At which biaxial strain in the (111) plane does the minimum direct gap of Cu2O (Pn-3m) come to 2.68 eV, to within 0.01 eV? We answer this question with PBE0 calculations in VASP. Before these calculations, the structures were relaxed with a different method, PBE. Runs may be carried out at 0, +1, +2 and +3 %, and at no other settings.

The first run, at +1 %, gives 2.71 eV. This is too high. With a single run the direction is not yet known, so a second run is made at +2 %. It gives 2.68 eV. The result is within the tolerance, so the target of 2.68 eV is met and no further runs are needed.